The aim is to find the pressure that gives Ni3Pd (Fm-3m) a volume per atom of 11.914 Å³, to within 0.020 Å³. We run calculations with MEAM in LAMMPS to find it. Only the following settings are possible for the runs: 0, 2.5, 5 and 7.5 GPa.

The first result, at 0 GPa, is 12.063 Å³. It is known that pressure lowers the volume per atom. The current value is too high, so the next setting was 2.5 GPa. This run gave 11.901 Å³. This is within the tolerance, and the search is finished. To reach exactly 11.914 Å³, interpolation between the runs suggests a setting of about 2.30 GPa.